Finding the biaxial strain in the (001) plane that gives RbNb2O5 (Cmmm) a target mean nearest-neighbour distance

Using PBEsol in VASP, I searched for the biaxial strain in the (001) plane that gives RbNb2O5 (Cmmm) a mean nearest-neighbour distance of 2.0788 Å, within 0.0010 Å. I could only run the calculations at -2.25, -1.5, -0.75 and 0 %.

At −0.75 %, the first result is 2.0960 Å.

The last result was too high. Since stretching a crystal usually moves its atoms apart, the target lies toward −2.25 %, and that run gave 2.0791 Å.

That is close enough to the target of 2.0788 Å, and the search ends here.